Films with (100) faces: selection by ionisation energy

The ionisation energy of 11 films with (100) faces is calculated one by one with PBE0@PBE (GPAW 26.7.0) until one reaches 8.618 eV within 0.100 eV. Structures relaxed beforehand with PBE.

Band gap for each candidate, from earlier calculations:

```json
[
  {"candidate": "BeO(100)", "crystal structure": "P4_2/mnm", "film": "7.0 Å", "band gap (eV)": 7.977},
  {"candidate": "SiGe6(100)", "crystal structure": "C2/m", "film": "16.3 Å, H-capped", "band gap (eV)": 1.855},
  {"candidate": "AlGa4P5(100)", "crystal structure": "Imm2", "film": "3.9 Å", "band gap (eV)": 3.401},
  {"candidate": "Li2CN2(100)", "crystal structure": "I4/mmm", "film": "3.7 Å", "band gap (eV)": 5.267},
  {"candidate": "MgZnF4(100)", "crystal structure": "Cmmm", "film": "13.4 Å", "band gap (eV)": 7.414},
  {"candidate": "Ga3As2P(100)", "crystal structure": "Imm2", "film": "8.0 Å", "band gap (eV)": 2.506},
  {"candidate": "Tl2CdSnTe4(100)", "crystal structure": "I-42m", "film": "13.0 Å", "band gap (eV)": 1.967},
  {"candidate": "SiGe(100)", "crystal structure": "C2/m", "film": "11.9 Å, H-capped", "band gap (eV)": 2.237},
  {"candidate": "Al2Ga3As5(100)", "crystal structure": "Imm2", "film": "4.1 Å", "band gap (eV)": 3.074},
  {"candidate": "Al2BN3(100)", "crystal structure": "Cmc2_1", "film": "4.5 Å", "band gap (eV)": 3.603},
  {"candidate": "BaBrCl(100)", "crystal structure": "P4/nmm", "film": "4.9 Å", "band gap (eV)": 7.124}
]
```

Earlier results for films with (100) faces show that a larger band gap mostly goes with a higher ionisation energy. This guides the choice of candidates here.

1. Began with MgZnF4(100), which gives 11.260 eV.
2. Too high, so the search moves to a smaller band gap. Al2BN3(100), with 3.603 eV, gives 5.738 eV.
3. From the last two results, linearly, target at band gap ≈ 5.591 eV. Li2CN2(100) comes closest with 5.267 eV and gives 6.168 eV.
4. To bring the result up, BaBrCl(100) is calculated next, with a larger band gap of 7.124 eV. It gives 8.689 eV.

This is the crystal sought. Search closed.